### Selecting from crystals that contain tin by formation energy

We searched 9 crystals that contain tin for one with a formation energy of -0.45 eV/atom, within 0.09 eV/atom. Each candidate was calculated in turn with PBEsol in VASP 6.6.1. Below, the candidates are listed with their known mean atomic mass.

| candidate | mean atomic mass (u) |
|---|---|
| NiAg2Sn (Pm) | 98.29 |
| Si2SnS2O4 (P1) | 33.67 |
| InNi3Au3Sn (Pmm2) | 125.06 |
| K2WSnO6 (Fm-3m) | 47.67 |
| Ni2Cu3Au4Sn3 (P3m1) | 121.00 |
| Si3Ge4Sn (P3m1) | 61.69 |
| Cu4Hg2GeSnTe8 (Amm2) | 116.72 |
| HfSn3O8 (C2/m) | 55.22 |
| HfSn2Pb3S9 (Cmmm) | 88.40 |

Earlier results for crystals that contain tin show that those with a higher mean atomic mass mostly have a higher formation energy. We used this to guide the choice. The first candidate is InNi3Au3Sn. Its formation energy is 0.15 eV/atom. The value is too high. The next candidate, Cu4Hg2GeSnTe8, has a lower mean atomic mass of 116.72 u and gives -0.10 eV/atom. The linear estimate for the mean atomic mass is 105.04 u. Among those left, NiAg2Sn is closest, at 98.29 u. Its value is 0.01 eV/atom. The result for NiAg2Sn moved away from the target, against the rule of thumb. The mean atomic mass is not all that counts. To lower the result, we chose HfSn2Pb3S9, whose mean atomic mass is lower (88.40 u). This gives -0.44 eV/atom. This is the crystal that was sought.